Using r2SCAN in VASP 6.6.1, we search for the share of Cs replaced by Rb that gives Cs2LiInCl6 (R-3m) a volume per atom of 27.02 Å³, within a tolerance of 0.08 Å³. Only the settings 0, 25, 50, 75 and 100 % can actually be computed here.

We start at 100 % and get 26.64 Å³. We started at the edge of the range and landed too low. From here the search can only go one way, so we try 50 %. This gives 27.47 Å³.

A straight line through the last two runs reaches the target at about 77 %. The nearest available setting is 75 %, and it gives 27.05 Å³. This lands close enough to 27.02 Å³, and we stop.

All runs so far, listed in the order they were done:

| share replaced (%) | volume per atom (Å³) |
|---|---|
| 100 | 26.64 |
| 50 | 27.47 |
| 75 | 27.05 |